### Determination of the biaxial strain in the (100) plane at which CuBSe2 (I-42d) attains a specified minimum direct gap

A value of the biaxial strain in the (100) plane is sought for which CuBSe2 (I-42d) has a minimum direct gap of 2.0 eV, within 0.1 eV. The minimum direct gap is calculated with HSE06 using the unnamed plane-wave code. No settings other than -4.5, -3, -1.5 and 0 % are available for runs.

The search is begun at 0 %, where 2.4 eV is found. The first run was made at an extreme of the available settings, and the value obtained was too high. Only the settings on one side therefore remain, and -3 % is taken next. It gives 2.2 eV. The direction is correct, but a larger step is needed. At -4.5 %, a value of 2.0 eV is found. Agreement with the target within the tolerance is reached, and the search is closed, three runs having been made.